The task is to find which of 14 sheets that contain tungsten has an energy above the bulk of 0.46 J/m², within 0.01 J/m². The energy above the bulk is computed with PBE+D3(BJ) in the unnamed code, one candidate at a time. The layer spacings of the candidates, known from earlier calculations, are as follows:

| candidate | form | layer spacing (Å) |
|---|---|---|
| WMoS4 | 2 layers | 6.0432 |
| ReWSe4 | 2 layers | 6.4441 |
| WMoSe2S2 | 5 layers | 6.2776 |
| NbWMo2S8 | 2 layers | 5.9055 |
| NbW2Se3S3 | 2 layers | 6.1200 |
| W2Se3S | 2 layers | 6.3592 |
| Cu2WP2Cl2 | 3 layers | 5.0832 |
| W2TeS3 | 2 layers | 6.4246 |
| Cu2WS4 | 2 layers | 5.0964 |
| WMo2S6 | 3 layers | 6.0245 |
| WMoSe4 | 5 layers | 6.3928 |
| NaTiWO4 | 2 layers | 10.5242 |
| NbWTe4 | 2 layers | 6.7322 |
| WSeS | 5 layers | 6.2422 |

We rely on a trend seen earlier for sheets that contain tungsten: where the layer spacing is larger, the energy above the bulk is mostly higher as well. This helps decide which candidate comes next.

Starting with NbWMo2S8, we obtain 0.61 J/m². Since the value is too high, the next choice is Cu2WP2Cl2, whose layer spacing of 5.0832 Å is smaller. It yields 0.46 J/m². This crystal meets the target of 0.46 J/m² within the tolerance, so it is the one we were looking for, found after two runs.